Calculations with WC in Quantum ESPRESSO were used to establish the share of Cd replaced by Mg at which CdSe (zinc blende) attained an effective hole mass of 0.42 mₑ, with a tolerance of 0.02 mₑ. Prior to these calculations, the structures were relaxed with HSE06. The grid of settings comprised 0, 25, 50, 75 and 100 % only.

Starting at 25 %, we obtained 0.23 mₑ. Since the value was below the target and one run gave no indication of direction, a second calculation was performed at 0 %, yielding 0.11 mₑ.

A straight line through the last two runs reached the target at about 65 %. The nearest available setting was 75 %, which gave 0.41 mₑ. This agreed with the target of 0.42 mₑ within the tolerance, and no more runs were needed after three runs.